A search over crystals of four elements for a target band gap

Here is the question. Which of these 9 crystals of four elements has a band gap of 1.9 eV, within 0.1 eV? We calculate the band gap one candidate at a time, with PBE0 in VASP 6.6.1. One point on the geometry. The structures come from an earlier relaxation with r2SCAN. The mean atomic mass is available for all candidates. Here are the values:

```
candidate              mean atomic mass (u)
HfSi2SnO8 (P2)                         40.1
Zr2Hf2SeS7 (Cm)                        70.2
Bi4TeSeO4 (Cmmm)                      110.6
Ca2ScNbO6 (P4/mmm)                     31.4
RbKNb2O6 (P4/mmm)                      40.6
MgAg2GeSe4 (I-4)                       78.6
AlGaBiAs (I2_12_12_1)                  95.2
LaSc6InN8 (C2/m)                       39.7
AlGaIn3N5 (R3m)                        51.1
```

Among crystals of four elements, earlier results link the two properties. A higher mean atomic mass mostly comes with a smaller band gap. That guides the next choice.

We start with Ca2ScNbO6. The result is 3.2 eV. The value is above the target. Next comes a crystal with a higher mean atomic mass: AlGaIn3N5, at 51.1 u. Its result is 1.9 eV. This is close enough to 1.9 eV. So this crystal is the one we wanted.